The question here is which of 13 crystals that contain hafnium has a formation energy of -0.932 eV/atom, within 0.080 eV/atom. The formation energy is calculated with SevenNet-l3i5 in SevenNet, one candidate at a time.

For each candidate the mean nearest-neighbour distance is already known from earlier calculations. These values are collected below.

```json
[
  {"candidate": "SrHf2SnO6 (P4/mmm)", "mean nearest-neighbour distance (Å)": 2.2375},
  {"candidate": "HfGeO4 (P-42_1m)", "mean nearest-neighbour distance (Å)": 1.9543},
  {"candidate": "HfTi2SiO8 (Pmmm)", "mean nearest-neighbour distance (Å)": 1.9230},
  {"candidate": "HfSnPb2O6 (R3m)", "mean nearest-neighbour distance (Å)": 2.1450},
  {"candidate": "ZrHf3N2 (Cc)", "mean nearest-neighbour distance (Å)": 2.2400},
  {"candidate": "HfSnO4 (Pnc2)", "mean nearest-neighbour distance (Å)": 2.0512},
  {"candidate": "ZrHf3Se8 (P-42m)", "mean nearest-neighbour distance (Å)": 2.6903},
  {"candidate": "Zr3HfZn4O12 (R3)", "mean nearest-neighbour distance (Å)": 2.0217},
  {"candidate": "HfSn3O8 (I-42m)", "mean nearest-neighbour distance (Å)": 2.0385},
  {"candidate": "ZrHf2TiN4 (I-4m2)", "mean nearest-neighbour distance (Å)": 2.2303},
  {"candidate": "Zr2HfGeO8 (Pmm2)", "mean nearest-neighbour distance (Å)": 2.0241},
  {"candidate": "HfTiO4 (I4_1/a)", "mean nearest-neighbour distance (Å)": 1.9055},
  {"candidate": "Hf8AlGa3 (P422)", "mean nearest-neighbour distance (Å)": 2.7869}
]
```

For crystals that contain hafnium, a larger mean nearest-neighbour distance mostly goes with a higher formation energy, as earlier results show. We use this to choose among the candidates.

The search opens with ZrHf2TiN4, whose formation energy is -1.746 eV/atom. That falls short, so a crystal with a larger mean nearest-neighbour distance is next. For ZrHf3Se8, with a mean nearest-neighbour distance of 2.6903 Å, we find -1.065 eV/atom. The last two results, taken along a straight line, point to a mean nearest-neighbour distance of about 2.7801 Å. Among those left, Hf8AlGa3 with 2.7869 Å is nearest, and it gives -0.382 eV/atom. Here the search comes to an end without success. According to the guiding rule and the values computed so far, the wanted crystal should have a mean nearest-neighbour distance from 2.6903 Å to 2.7869 Å, but no untried candidate lies in that range. The nearest result was that of ZrHf3Se8, -1.065 eV/atom.